### Looking for the right band gap among crystals of four elements

Which of 11 crystals of four elements has a band gap of 3.1 eV, within 0.1 eV? We calculate the band gap with PBEsol in ABINIT 10.8.3, one candidate at a time.

Earlier calculations give the formation energy of each candidate, listed in the table below.

```
candidate,formation energy (eV/atom)
Rb2TeBrF6 (Fm-3m),-2.00
AlBAsN (R3m),-0.62
RbLiBrF (R3m),-2.09
Al2GaInO6 (P-3m1),-2.39
TiAlNiCu (F-43m),-0.50
BaZr2SnO6 (Amm2),-2.92
SiGeSnPb (Pm),0.26
HfSi4GeN8 (Pm),-1.05
K2NbBiO6 (Fm-3m),-1.86
Ga5SbAs2P2 (Imm2),-0.28
K2NbRuO6 (Fm-3m),-1.94
```

For crystals of four elements, a higher formation energy mostly goes with a smaller band gap, according to earlier results. This helps us decide which candidate to try.

For AlBAsN, our first candidate, the calculation gives 0.2 eV. That is too low, so the next candidate should have a lower formation energy: Al2GaInO6, with −2.39 eV/atom. It gives 2.6 eV. Drawing a straight line through the last two points, we expect the target at a formation energy of about −2.76 eV/atom. We pick BaZr2SnO6, whose formation energy of −2.92 eV/atom is nearest, and get 3.1 eV. This lies within the tolerance of the target, so we have found our crystal.